We search for the strain along [100] under uniaxial stress that brings the density of VNiAs2 (Pmn2_1) to 7.527 g/cm³. The tolerance is 0.005 g/cm³. All runs use PBEsol in VASP. The settings available for runs are -1.6, -0.8, 0, +0.8 and +1.6 %, and no others.

At 0 %, the first run yields 7.517 g/cm³.
So far the result is too low. Since stretching a crystal usually lowers its density, the next run uses −1.6 %. The result is 7.563 g/cm³.
The target lies between the results at −1.6 % and 0 %. The next run is at −0.8 %, between the two. It gives 7.541 g/cm³.
No setting meets the target. The results for the neighbours −0.8 % and 0 % bracket 7.527 g/cm³, but both miss the tolerance. The nearest is 0 %, at 7.517 g/cm³. Linear interpolation puts the target near −0.33 %.